## Selecting from crystals that contain scandium by their densities

Which of 9 crystals that contain scandium has a density of 5.61 g/cm³, within 0.10 g/cm³? To find out, the density is calculated with MACE-MPA-0 in MACE for one candidate at a time.

Each candidate's mean atomic mass is known beforehand and appears in the table below.

| candidate | structure | mean atomic mass (u) |
|---|---|---|
| YSc2AlO6 | P4/mmm | 30.18 |
| LaSc2SbO6 | R32 | 44.66 |
| Sc3AlN4 | Cmmm | 27.23 |
| ScNbC2 | R-3m | 40.47 |
| ScNiPtSi2 | I4mm | 70.98 |
| Sc2GaIn2Sb5 | Imm2 | 99.81 |
| Sc2Sn2O7 | C2/m | 39.94 |
| ScAlCO | P6_3mc | 24.99 |
| YSc2In2N5 | Imm2 | 47.85 |

Within crystals that contain scandium, earlier results show the density mostly rising as the mean atomic mass does, so that a higher mean atomic mass points to a higher density. This guides the selection. For YSc2In2N5, the first candidate, the calculation gives 6.22 g/cm³. With the last value too high, Sc2Sn2O7 is taken next, as its mean atomic mass (39.94 u) is lower. The calculation yields 4.47 g/cm³. According to a straight line through the two most recent results, the target corresponds to a mean atomic mass of about 45.09 u. Of the crystals not yet calculated, LaSc2SbO6, with 44.66 u, lies nearest, and it gives 5.52 g/cm³. The crystal sought is therefore this one, found within the tolerance of the target after three runs.